# Crystals of two elements: identification of a crystal with a specified maximum zone-centre phonon frequency without LO shift

Among 15 crystals of two elements, a crystal with a maximum zone-centre phonon frequency without LO shift of 181.2 cm⁻¹, within 10.0 cm⁻¹, was sought. The maximum zone-centre phonon frequency without LO shift was calculated for one candidate at a time with HSE06 in the unnamed code.

For each candidate, the volume per atom is available from earlier calculations and is given in the following table.

| candidate | structure | volume per atom (Å³) |
|---|---|---|
| NiSn | NiAs type | 16.90 |
| ThBi | NiAs type | 34.66 |
| CdS | wurtzite | 25.50 |
| ZnTe | wurtzite | 29.03 |
| SiGe | P6_3mc | 21.36 |
| Mg2C | antifluorite | 13.23 |
| AlSb | Cmcm | 23.39 |
| Li2O | antifluorite | 7.94 |
| InSn | NiAs type | 29.05 |
| PbS | rock salt | 26.58 |
| Cu2Se | Pn-3m | 24.04 |
| Al2Co | antifluorite | 14.56 |
| GaAs | rock salt | 18.92 |
| ZnS | wurtzite | 19.98 |
| Ag2O | antifluorite | 15.76 |

The choice of candidates relied on earlier results for crystals of two elements, in which the maximum zone-centre phonon frequency without LO shift is mostly lower where the volume per atom is larger.

1. Starting with Mg2C, the maximum zone-centre phonon frequency without LO shift comes out as 417.7 cm⁻¹.
2. The result is too high. The next candidate, CdS, has a larger volume per atom (25.50 Å³) and gives 295.8 cm⁻¹.
3. This is above the target, so a crystal with a larger volume per atom was chosen next: InSn, whose volume per atom is 29.05 Å³. It gives 129.5 cm⁻¹.
4. The linear estimate from the last two results is a volume per atom of about 27.95 Å³. The closest remaining candidate is ZnTe, with 29.03 Å³, and it yields 175.7 cm⁻¹.

This crystal meets the criterion, and the search stops here.